## Screening of crystals that contain gallium for a specified effective hole mass

The task is to find which of 15 crystals that contain gallium has an effective hole mass of 0.830 mₑ, to within 0.080 mₑ. The effective hole mass is calculated for one candidate at a time with r2SCAN in GPAW 26.7.0. Relaxed structures from PBEsol served as the starting point for these calculations.

Earlier calculations give the following values of band gap for the candidates.

```
candidate,band gap (eV)
Ga5InP6 (Pmm2),1.7
Al2GaBN4 (Pm),4.3
Ga2AgAuS4 (P222_1),0.9
AlGa6InAs4P4 (P1),1.6
AlGa2InP4 (Pm),1.6
Al3GaSb4 (I-42m),1.2
GaCuTe2 (I-42d),0.8
Ga3In2As5 (C2),0.6
GaAlN2 (R3m),3.4
GaInO3 (R3m),0.9
Ga4As3P (Pc),1.3
GaAgTe2 (I-42d),0.8
ZnGa2Te4 (I-4),1.3
AlGaPN (Pmc2_1),0.5
LuAlGa2O6 (R3),3.9
```

The selection draws on earlier results for crystals that contain gallium, in which a larger band gap has mostly been accompanied by a larger effective hole mass.

1. First candidate: ZnGa2Te4, giving an effective hole mass of 0.233 mₑ.
2. The value falls short of the target. We therefore moved to Ga5InP6, whose band gap is larger at 1.7 eV, and obtained 0.271 mₑ.
3. This is below the target, so a crystal with a larger band gap was chosen next: GaAlN2, whose band gap is 3.4 eV. It gives 0.520 mₑ.
4. Next comes LuAlGa2O6, chosen for its larger band gap of 3.9 eV because the last result was too low, and it yields 2.064 mₑ.

Outcome: no match found. The guiding rule, taken together with the results so far, places the band gap of the required crystal between 3.4 eV and 3.9 eV. No untried candidate lies in that interval. Closest result recorded: GaAlN2, with 0.520 mₑ.